At which biaxial strain in the (0001) plane does the density of Co2Ni4Pd (R-3m) reach 9.05 g/cm³, within 0.02 g/cm³? Calculations with PBE in VASP 6.6.1 answer this. Only the settings -1.2, 0, +1.2 and +2.4 % are available for runs.

The first run, at 0 %, gives 9.34 g/cm³.

The value so far is too high. It is known that stretching a crystal usually lowers its density. The next run therefore used +2.4 % and gave 9.04 g/cm³.

The run at +2.4 % gives 9.04 g/cm³, close enough to 9.05 g/cm³. In total, two runs were needed.